# Crystals that contain zirconium screened for a given elastic constant C12

This search looked among 11 crystals that contain zirconium for one with an elastic constant C12 of 128.4 GPa, within 3.0 GPa, calculating one candidate after another with PBE+D3(BJ) in the unnamed plane-wave code. Each candidate's volume per atom, known from previous calculations, is shown in the table below.

| candidate | volume per atom (Å³) |
|---|---|
| ZrTiTe2N (R3m) | 19.3 |
| ZrMoS4 (P-6m2) | 19.3 |
| Sr2ZrHfO6 (P4/mmm) | 14.2 |
| Zr2Se3S (P-3m1) | 23.6 |
| ZrHf3Se8 (P-3m1) | 24.3 |
| ZrPt3Se8 (P-3m1) | 21.4 |
| Zr2Te3Se (P3m1) | 28.1 |
| Zr2Hf3Se10 (P-3m1) | 24.3 |
| ZrTe2 (CdI2 type) | 28.4 |
| ZrTiSe2S2 (P3m1) | 21.1 |
| ZrS2 (CdI2 type) | 21.8 |

The choice was guided by earlier results for crystals that contain zirconium, in which a larger volume per atom mostly went with a lower elastic constant C12.

The first candidate was ZrMoS4, with an elastic constant C12 of 70.4 GPa.

Too low, so the search moved to a smaller volume per atom, choosing Sr2ZrHfO6 at 14.2 Å³. It gave 128.4 GPa.

This crystal met the target within the tolerance, so the search ended here.